# Finding the strain along [001] under uniaxial stress that gives TiO2 (C2/m) the volume per atom we want

The question here is simple: which strain along [001] under uniaxial stress gives TiO2 (C2/m) a volume per atom of 11.976 Å³, to within 0.005 Å³? We answer it step by step with Buckingham calculations in LAMMPS 22 Jul 2025. Only the following settings are available for the runs: 0, +1.2, +2.4 and +3.6 %.

Starting at +3.6 %, we obtain 12.039 Å³. So far the value is too high. Since stretching a crystal usually gives it more volume, the next setting to try is +1.2 %, which gives 11.976 Å³. This is within the tolerance, so the search ends here.